Using PBE in Quantum ESPRESSO 7.5, I compute the work function of one candidate after another among 12 films that contain germanium until one is at 4.30 eV to within 0.02 eV.

Earlier calculations give the following mean nearest-neighbour distances for the candidates:

```json
[
  {"candidate": "NiPdGe(100)", "crystal structure": "P4/nmm", "film": "3.6 Å", "mean nearest-neighbour distance (Å)": 2.446},
  {"candidate": "TiNbSi2Ge2(100)", "crystal structure": "C2", "film": "8.6 Å", "mean nearest-neighbour distance (Å)": 2.595},
  {"candidate": "HfVGe(001)", "crystal structure": "–", "film": "7 Å, Ge at the surface", "mean nearest-neighbour distance (Å)": 2.649},
  {"candidate": "NiGe(100)", "crystal structure": "Pnma", "film": "10.8 Å", "mean nearest-neighbour distance (Å)": 2.374},
  {"candidate": "TiPdGe(10-10)", "crystal structure": "P-62m", "film": "15.4 Å", "mean nearest-neighbour distance (Å)": 2.572},
  {"candidate": "WSiGe(110)", "crystal structure": "I4mm", "film": "4.6 Å", "mean nearest-neighbour distance (Å)": 2.540},
  {"candidate": "ZrGe(10-10)", "crystal structure": "NiAs type", "film": "6.6 Å", "mean nearest-neighbour distance (Å)": 2.721},
  {"candidate": "RuGe(110)", "crystal structure": "CsCl type", "film": "4.3 Å", "mean nearest-neighbour distance (Å)": 2.597},
  {"candidate": "CoGe(110)", "crystal structure": "CsCl type", "film": "8.3 Å", "mean nearest-neighbour distance (Å)": 2.450},
  {"candidate": "TaWSi2Ge2(100)", "crystal structure": "–", "film": "8 Å, Ge at the surface", "mean nearest-neighbour distance (Å)": 2.609},
  {"candidate": "TiPtSiGe(100)", "crystal structure": "Pmn2_1", "film": "5.4 Å", "mean nearest-neighbour distance (Å)": 2.521},
  {"candidate": "GeSn(010)", "crystal structure": "Fmmm", "film": "10.9 Å", "mean nearest-neighbour distance (Å)": 2.747}
]
```

I go by a trend among films that contain germanium: a larger mean nearest-neighbour distance usually comes with a smaller work function.

1. Starting with TiPtSiGe(100), I get a work function of 4.51 eV.
2. That is too high, so next is a crystal with a larger mean nearest-neighbour distance: TiNbSi2Ge2(100), at 2.595 Å. It gives 4.22 eV.
3. By a straight line through the last two points, the target lies at a mean nearest-neighbour distance of about 2.575 Å. Of the candidates left, TiPdGe(10-10) is closest with 2.572 Å. It gives 4.41 eV.

Stopping the search. By the guiding rule and what I have computed, the mean nearest-neighbour distance of the crystal I am after should sit between 2.572 Å and 2.595 Å. None of the remaining candidates lies there. Closest so far: TiNbSi2Ge2(100), at 4.22 eV.